For NbMoN2 (P-3m1), I searched for the strain along [0001] under uniaxial stress that sets its Fermi velocity to 5.713 ×10⁵ m/s, within 0.005 ×10⁵ m/s, using PBE in GPAW. The settings available to me were limited to 0, +1, +2 and +3 %.

The first calculation, at +2 %, comes out at 5.773 ×10⁵ m/s. Since the value is too high and one run cannot show the direction, I added a run at +1 %. It gives 5.807 ×10⁵ m/s. Drawing a straight line through the last two results, I expect the target near +3.8 %. I ran the closest available setting, +3 %, and got 5.712 ×10⁵ m/s. Since this is within the tolerance, there was no need for another run.